**Search over the thickness of a film with (110) faces for a target electron affinity of NaLaO2 (I4_1/amd)**

The question was at which thickness of a film with (110) faces NaLaO2 (I4_1/amd) would have an electron affinity of 1.475 eV, to within 0.007 eV. Calculations with HSEsol in VASP were used to answer it. Before these calculations, all structures had been relaxed with PBE. Calculations could be done only for the settings 5.1, 6.8, 8.5 and 10.2 Å, and no values between or beyond these were available.

At 8.5 Å, the first calculation gave 1.459 eV. The value was below the target. Since one run could not show the direction, a second run was made at 5.1 Å, which gave 1.623 eV. With the target between the results at 5.1 Å and 8.5 Å, the next setting was 6.8 Å, between those two. The run gave 1.477 eV. The result was within the tolerance, and the search ended here after three runs.

All the runs described above are listed in the table below, in the order in which they were carried out.

```
thickness (Å)  electron affinity (eV)
8.5                             1.459
5.1                             1.623
6.8                             1.477
```